The task is to find, among 11 crystals that contain iron, one whose mean nearest-neighbour distance equals 2.1572 Å within 0.0200 Å. Each candidate is calculated in turn with UPET at the PET-OMat-S level. For each candidate, the mean atomic mass is available in advance, as shown below.

| candidate | structure | mean atomic mass (u) |
|---|---|---|
| Ce2FeRuSi2 | P-4m2 | 82.2 |
| MnFeC2O6 | R-3 | 23.1 |
| FeCoPt2 | Pmm2 | 126.2 |
| FeTeS | Pmn2_1 | 71.8 |
| Fe4CoNi | Pm | 56.8 |
| Fe3Co4Ni5 | Pmm2 | 58.1 |
| Mn3Fe3Pt2 | P-4m2 | 90.3 |
| Ba2FeMoO6 | Fm-3m | 52.2 |
| Fe5Co2Ni2Pt | P4mm | 71.0 |
| FeNi3 | Fm-3m | 58.0 |
| BaFe2SnO6 | P4/mmm | 46.4 |

Among crystals that contain iron, those with a higher mean atomic mass have mostly been found to have a larger mean nearest-neighbour distance as well. The choice is guided accordingly. The search is begun with Fe5Co2Ni2Pt, for which 2.4936 Å is obtained. Too high a value calls for a lower mean atomic mass, and BaFe2SnO6, with 46.4 u, is calculated next, yielding 2.1109 Å. A straight line through the last two results puts the target at a mean atomic mass of about 49.4 u. Of the candidates left, Ba2FeMoO6 comes nearest, at 52.2 u. It gives 2.1601 Å. The search is ended here, since this crystal is the one sought. It was found after three runs.